Using VASP 6.6.1 with PBE, we search for the shear strain between [1-100] and [11-20] at which AlBN2 (P3m1) has a mean nearest-neighbour distance of 1.6432 Å, to within 0.0004 Å. Runs can be done at 0, +0.75, +1.5 and +2.25 %, but not at any setting in between or beyond.

The search begins at 0 %, with a result of 1.6491 Å.

The first run used the setting at one end of the range, and its value came out too high. That leaves only settings on one side, so the next run uses +0.75 %. It gives 1.6460 Å.

From a straight line through the two latest results, the target should be reached at about +1.43 %. Running at +1.5 %, the nearest option, gives 1.6431 Å.

This result is close enough, so no further runs are needed.